This example shows how to search for the biaxial strain in the (0001) plane that brings the density of states near the Fermi level of CoNiO2 (R-3m) to 0.63 states/eV per atom, within 0.01 states/eV per atom. Each run is a PBE calculation in FLEUR. Runs are possible at -3.6, -2.4, -1.2 and 0 %, and at no other settings in between or beyond these.

At 0 %, the first run comes out at 0.67 states/eV per atom. Our first run sat at one end of the range of settings, and the value it gave was too high. The only way forward is towards the other end, so we try -2.4 % next and obtain 0.54 states/eV per atom. If we draw a straight line through the last two results, it meets the target at roughly -0.7 %. We therefore run at -1.2 %, the closest available setting, and get 0.60 states/eV per atom. The settings -1.2 % and 0 % are neighbours, and the target of 0.63 states/eV per atom lies between their results, but neither result is within the tolerance. The closest is -1.2 %, with 0.60 states/eV per atom. A straight line between the two results would reach the target at about -0.7 %.